Task: find the biaxial strain in the (11-20) plane at which the mean nearest-neighbour distance of AlAgO2 (P6_3/mmc) reaches 1.9350 Å, within 0.0030 Å. Calculations with r2SCAN+D3(BJ) in the unnamed plane-wave code. Runs are available only at -1.5, -0.75, 0, +0.75 and +1.5 %.

Run 1, at 0 %: 1.9585 Å.

Because stretching a crystal usually moves its atoms apart, a value that is too high calls for a step toward -1.5 %. Run at -1.5 %: 1.9296 Å.

Target lies between the results at -1.5 % and 0 %. Next run at -0.75 %: 1.9439 Å.

No setting meets the tolerance. -1.5 % and -0.75 % are neighbouring settings and the target of 1.9350 Å lies between their results, but neither is close enough. Closest: -1.5 %, at 1.9296 Å. Linear interpolation between the two reaches the target at about -1.22 %.